Sought among 12 crystals of space group R3m that contain oxygen: a bulk modulus of 136 GPa, within 2 GPa. Candidates are calculated one at a time with SevenNet-l3i5 in SevenNet. Below are the volumes per atom of all candidates, as calculated earlier.

| candidate | volume per atom (Å³) |
|---|---|
| ZrNbPb2O6 | 14.600 |
| HfSnPb2O6 | 14.476 |
| GaCuO2 | 12.388 |
| Mg3AlInO6 | 11.820 |
| Mg3AlGaO6 | 11.150 |
| GaInFeO4 | 12.364 |
| MgScZnAl3O8 | 10.374 |
| ZnCdO2 | 14.642 |
| MgScGaO4 | 11.601 |
| Mg2ZnCdO4 | 10.724 |
| MnGaInO4 | 12.635 |
| Mg3Al2O6 | 10.771 |

The search is guided by earlier results for crystals of space group R3m that contain oxygen: where the volume per atom is larger, the bulk modulus is mostly lower.

For MgScZnAl3O8, the first candidate, bulk modulus is 174 GPa.

The value is above the target, so the next candidate has a larger volume per atom. This is MnGaInO4 (12.635 Å³), which gives 135 GPa.

This crystal is the one looked for, and the search ends here.